## Adjusting the biaxial strain in the (001) plane to reach a required maximum zone-centre phonon frequency without LO shift of InAlN2 (Pmc2_1)

The question is at which biaxial strain in the (001) plane the maximum zone-centre phonon frequency without LO shift of InAlN2 (Pmc2_1) reaches 687 cm⁻¹, within 1 cm⁻¹. This is answered by calculations with PBE in VASP. It should be kept in mind that calculations are possible at 0, +0.8, +1.6 and +2.4 % and at no other settings.

The initial run was done at 0 % and yields 693 cm⁻¹.

+0.8 % was taken next, giving 687 cm⁻¹. This follows because the first run, made at an extreme setting, was too high, so only settings on one side were left.

The target of 687 cm⁻¹ is thus met within tolerance, and the search stops here.